Which strain along [110] under uniaxial stress gives Zr3GeO8 (I-42m) the wanted uniaxial stress

PBE calculations in Quantum ESPRESSO are used to find the strain along [110] under uniaxial stress that gives Zr3GeO8 (I-42m) a uniaxial stress of 4.6 GPa. A result within 0.5 GPa counts as a match. Runs are available only at -2, -1, +1 and +2 %.

First run: -5.3 GPa at -2 %. So far the result is too low. Since more stretching needs more tensile stress, the search moves to -1 %. The value there is -2.6 GPa.

A straight line through the last two runs reaches the target at about +1.7 %. The nearest available setting is +2 %. It gives 4.8 GPa. The search ends here, after three runs. The result is within the tolerance.